There are 8 crystals that contain lanthanum to choose from. We want one whose density is 5.10 g/cm³, to within 0.08 g/cm³. The density is calculated for each candidate in turn, with the unnamed code at the PBE+U level.

The mean atomic mass is already known for every candidate. It is listed below.

```
candidate   structure  mean atomic mass (u)
NaLaZrTiO6       P2/m                    40
La2HfPbO6         R-3                    76
La2ZrPbO6         R-3                    67
LiLaZrTiO6       P2/m                    38
La2SnPbO6         R-3                    70
CaLaMg4         F-43m                    46
KLaZrTiO6        P2/m                    41
La2TiPbO6         R-3                    63
```

For crystals that contain lanthanum, earlier results link mean atomic mass and density. A higher mean atomic mass usually means a higher density. The choice follows that link.

1. The search begins with LiLaZrTiO6, which gives 4.98 g/cm³.
2. Below target. The next choice is NaLaZrTiO6, with a higher mean atomic mass of 40 u. Its result is 5.10 g/cm³.

The result is close enough to the target. So this crystal is the one we wanted.